Question: which of 9 crystals of space group Cm has a band gap of 0.31 eV, within 0.04 eV? The band gap is calculated for one candidate at a time with revPBE in GPAW. All geometries come from an earlier relaxation with LDA. Listed below is the mean atomic mass of each candidate, known in advance.

```
candidate    mean atomic mass (u)
Y3Al2In3N8                  48.57
Y3Ga2In3N8                  53.92
GaInN2                      53.14
Sc5SbTe5Se4                 86.69
ZnCd2SeS2                   72.22
Ga5SbTe5Se4                 94.95
Y3AlGaIn3N8                 51.25
Bi5SbTe5Se4                141.37
Ge2TeS                      76.23
```

Among crystals of space group Cm, a higher mean atomic mass has mostly gone with a smaller band gap in earlier results, and the search uses this as a guide.

Ge2TeS was calculated first and gives 0.42 eV. That is too high, so a crystal with a higher mean atomic mass is next: Sc5SbTe5Se4, with a mean atomic mass of 86.69 u. It gives 0.32 eV. That matches the target of 0.31 eV, and the search ends after two runs.